An elastic constant C12 to order: picking from crystals of the Cu3Au type

One by one, 9 crystals of the Cu3Au type can be calculated with SevenNet-0 in SevenNet. The question is which of them has an elastic constant C12 of 157 GPa, within 3 GPa.

The table shows the mean nearest-neighbour distance for every candidate, taken from earlier calculations.

```
candidate  mean nearest-neighbour distance (Å)
Zr3Ga                                     3.08
NiAu3                                     2.85
InAg3                                     3.00
Li3In                                     2.97
ScPt3                                     2.83
CoCu3                                     2.55
MnPd3                                     2.78
CrAu3                                     2.91
Ni3Cu                                     2.50
```

A pattern from earlier results for crystals of the Cu3Au type helps here: those whose mean nearest-neighbour distance is larger mostly have an elastic constant C12 that is lower.

Calculated first, CoCu3 yields an elastic constant C12 of 137 GPa.

Since the result is too low, the search turns to Ni3Cu, whose mean nearest-neighbour distance is smaller at 2.50 Å. Its result is 158 GPa.

This crystal meets the target, and the search stops here.